To find the biaxial strain in its plane at which InS (single layer) attains a film height of 3.20 Å, within 0.01 Å, we performed a series of CHGNet 0.3.0 calculations with the chgnet package. Since runs are possible only at -1, -0.5, 0, +0.5 and +1 %, the answer is restricted to these values.

The search started from 0 %, which gives a value of 3.18 Å. With the value below the target and only one run available, we probed the dependence with a calculation at +1 %, which gives 3.13 Å. A straight line through the last two results reaches the target at about -0.40 %. The nearest available setting is -0.5 %, which gives 3.20 Å. This value lies within the tolerance, so the search was complete after three runs.